The task is to find the pressure at which WMoTe4 (Cm) has a mean nearest-neighbour distance of 2.6923 Å, give or take 0.0010 Å. We use PBE+D3(BJ) in GPAW and try one setting after another. Only 0, 1, 2, 3 and 4 GPa are available as settings for the runs, and any answer must be chosen from among them.

At 0 GPa, the starting point of the search, the result is 2.7125 Å.

Since the result so far is too high and since pressure usually brings the atoms closer together, the sensible next step is 2 GPa. Running it gives 2.7016 Å.

If we draw a straight line through the two most recent results, it meets the target near 3.7 GPa. We therefore run at 4 GPa, the closest available setting, and get 2.6919 Å.

This is close enough to 2.6923 Å to count as a match, so no further runs are needed. In total we made three runs.